We want to find, among 8 crystals of space group P6_3mc, a crystal with an elastic constant C33 of 199.42 GPa, allowing 3.00 GPa either way. The elastic constant C33 is calculated one candidate after another with GFN1-xTB in tblite. From earlier calculations we have the mean nearest-neighbour distance for each candidate. These values are shown below.

| candidate | mean nearest-neighbour distance (Å) |
|---|---|
| SiGe | 2.466 |
| B4P3N | 1.755 |
| SiSn | 2.613 |
| Ge3C | 2.173 |
| WSeS | 2.454 |
| Ga2InP3 | 2.449 |
| Al3As2P | 2.394 |
| Ga4SbAs3 | 2.521 |

Earlier results for crystals of space group P6_3mc show that mean nearest-neighbour distance and elastic constant C33 mostly move in opposite directions, so that a larger mean nearest-neighbour distance tends to go with a smaller value of elastic constant C33. We use this to guide the choice among the candidates.

Beginning with Al3As2P, we find 136.97 GPa.

We are below the target and therefore move to a smaller mean nearest-neighbour distance. For Ge3C, at 2.173 Å, we find 201.32 GPa.

This crystal is therefore the one we were looking for.